Among 15 films that contain silicon, find one with a work function of 4.35 eV to within 0.03 eV. Each candidate needs its own PBEsol calculation in GPAW.

Below is the mean nearest-neighbour distance for each candidate. These values come from earlier calculations.

```json
[
  {"candidate": "TaSi2(0001)", "crystal structure": "P6_222", "film": "4.4 Å", "mean nearest-neighbour distance (Å)": 2.5583},
  {"candidate": "Ti2SiGe(100)", "crystal structure": "Pmn2_1", "film": "3.7 Å", "mean nearest-neighbour distance (Å)": 2.5263},
  {"candidate": "TiNbSi4(100)", "crystal structure": "Amm2", "film": "3.5 Å", "mean nearest-neighbour distance (Å)": 2.4662},
  {"candidate": "VPtSi(10-10)", "crystal structure": "P6_3/mmc", "film": "3.6 Å", "mean nearest-neighbour distance (Å)": 2.4612},
  {"candidate": "MoSi2(001)", "crystal structure": "I4/mmm", "film": "15.7 Å", "mean nearest-neighbour distance (Å)": 2.5589},
  {"candidate": "Si3Ge3PbC(010)", "crystal structure": "Cm", "film": "3.8 Å", "mean nearest-neighbour distance (Å)": 2.1945},
  {"candidate": "NiRu2Si2Ge(110)", "crystal structure": "P4/mmm", "film": "4.2 Å", "mean nearest-neighbour distance (Å)": 2.4359},
  {"candidate": "YAlSi(110)", "crystal structure": "Cmcm", "film": "11.1 Å", "mean nearest-neighbour distance (Å)": 2.7020},
  {"candidate": "TaWSi4(010)", "crystal structure": "Cmmm", "film": "12.0 Å", "mean nearest-neighbour distance (Å)": 2.5651},
  {"candidate": "TiSi2(001)", "crystal structure": "Cmcm", "film": "7.1 Å", "mean nearest-neighbour distance (Å)": 2.4570},
  {"candidate": "PdRuSiGe(100)", "crystal structure": "P2_1", "film": "9.6 Å", "mean nearest-neighbour distance (Å)": 2.4643},
  {"candidate": "Fe3Si(110)", "crystal structure": "Fm-3m", "film": "5.9 Å", "mean nearest-neighbour distance (Å)": 2.3908},
  {"candidate": "Ti2SiGe3(001)", "crystal structure": "P2/c", "film": "4.3 Å", "mean nearest-neighbour distance (Å)": 2.5435},
  {"candidate": "ScHfPt3Si2(010)", "crystal structure": "–", "film": "9 Å, Hf at the surface", "mean nearest-neighbour distance (Å)": 2.5440},
  {"candidate": "WMoSi4(001)", "crystal structure": "I4_1/amd", "film": "3.9 Å", "mean nearest-neighbour distance (Å)": 2.4969}
]
```

For films that contain silicon, earlier results link mean nearest-neighbour distance and work function. Where the mean nearest-neighbour distance is larger, the work function is mostly smaller. That steers the search.

First up is Si3Ge3PbC(010), with a result of 4.88 eV. The result is above the target. We move to Fe3Si(110), with a larger mean nearest-neighbour distance of 2.3908 Å. Its result is 4.92 eV. Fe3Si(110) does not follow the rule of thumb. Its result is further from the target. Other things besides the mean nearest-neighbour distance matter, so we press on. A larger mean nearest-neighbour distance should bring the value down. So we try MoSi2(001), at 2.5589 Å. The result is 4.49 eV. The last two results, joined by a straight line, point to a mean nearest-neighbour distance of roughly 2.6136 Å. Next: TaWSi4(010) (2.5651 Å), result 4.35 eV. This is the crystal we were looking for.